In this example we search 10 crystals that contain selenium for one with a density of 3.92 g/cm³, within 0.10 g/cm³. Each candidate's density is calculated in turn with r2SCAN+D3(BJ) in GPAW 26.7.0. For every candidate we already know the mean atomic mass, as shown in the following table.

| candidate | mean atomic mass (u) |
|---|---|
| Al2TeSe (P-6m2) | 65 |
| TiSeS (P6_3mc) | 53 |
| GaIn2Se4 (P3m1) | 88 |
| Ge2Sn2TeSe4S3 (P3m1) | 77 |
| SbSeI (Pnma) | 109 |
| Hf2TeSeS2 (Cm) | 105 |
| Zr2TiSe6 (C2/m) | 78 |
| Ga8TeSe6S (Cm) | 74 |
| ReWSe2S2 (P3m1) | 99 |
| Te5Se (C2) | 119 |

A helpful pattern from earlier results on crystals that contain selenium is that a higher mean atomic mass usually comes with a higher density. We follow it when choosing.

1. The first candidate is Te5Se. Its density comes out as 6.09 g/cm³.
2. We are above the target, so we go to GaIn2Se4, whose mean atomic mass is lower at 88 u. This gives 5.36 g/cm³.
3. Since the value is too high, we look for a lower mean atomic mass. Al2TeSe has 65 u, and its result is 3.86 g/cm³.

That falls within the tolerance, so the search among the crystals is complete.